This search looks for the shear strain between [001] and [110] that brings the mean nearest-neighbour distance of Hg5Te4Se (I-4m2) to 2.755 Å, with a tolerance of 0.001 Å, using LDA calculations run in CP2K 2026.2. Only the settings 0, +1.8, +3.6 and +5.4 % were available for the runs.

At 0 %, the starting point, the result is 2.758 Å. With the first run at the extreme setting and its value too high, there is no room to move outward. The search proceeds with +1.8 % and obtains 2.755 Å. This is within the tolerance of the target, so the search ends here.